The share of Si replaced by Sn is sought at which Si3Ge3N8 (Pm) has a mean nearest-neighbour distance of 1.869 Å, with a tolerance of 0.010 Å. Calculations with PBEsol in VASP decide the question. Runs can be performed at 0, 33.3, 66.7 and 100 %, and at no other setting.

At 100 % the calculation yields 1.893 Å.

An extreme setting was used first and gave a value above the target. The search is thus confined to the settings on the opposite side, of which 33.3 % is taken next. It yields 1.802 Å.

Since the target is bracketed by the runs at 33.3 % and 100 %, an intermediate setting, 66.7 %, is tried next. It gives 1.835 Å.

The target 1.869 Å is bracketed by the results for the adjacent settings 66.7 % and 100 %, and neither result is within the tolerance. Of the two, 100 % comes closer, at 1.893 Å. Interpolating linearly, the target would be reached near 86 %.